Calculations with TPSS in VASP were made one candidate at a time to find which of 13 crystals that contain silicon had a minimum direct gap of 1.7 eV, with a tolerance of 0.2 eV.

For each candidate, the formation energy was available from previous calculations, as the table shows.

| candidate | structure | formation energy (eV/atom) |
|---|---|---|
| MgSiO3 | R3c | -2.736 |
| Si4GePbN8 | R3m | -0.298 |
| Si3Sn | P-4m2 | 0.140 |
| Hf3Si3N8 | R3 | -1.190 |
| SiCO4 | Imm2 | -1.750 |
| Ga2Si2O7 | C2/m | -2.384 |
| HfSiC2 | R3m | -0.110 |
| SiO2 | Fd-3m | -2.891 |
| HfSiO4 | Imm2 | -3.114 |
| CaSiAs2 | I-42d | -0.618 |
| SnSiO4 | P-42_1m | -2.179 |
| HfSi4GeN8 | R3m | -0.814 |
| ZrSiC2 | P3m1 | -0.097 |

Previous results had indicated that, among crystals that contain silicon, a higher formation energy usually meant a smaller minimum direct gap, and candidates were chosen with this in view.

1. The first candidate was MgSiO3, whose minimum direct gap came out at 5.6 eV.
2. The value lay above the target. The next candidate therefore had a higher formation energy: CaSiAs2, with -0.618 eV/atom, which gave 1.4 eV.
3. By a linear estimate through the last two results, the target lay at a formation energy of about -0.769 eV/atom. Of those not yet calculated, HfSi4GeN8, at -0.814 eV/atom, came closest. It gave 1.6 eV.

The calculation for HfSi4GeN8 gave 1.6 eV, which met the target. In all, three runs had been made.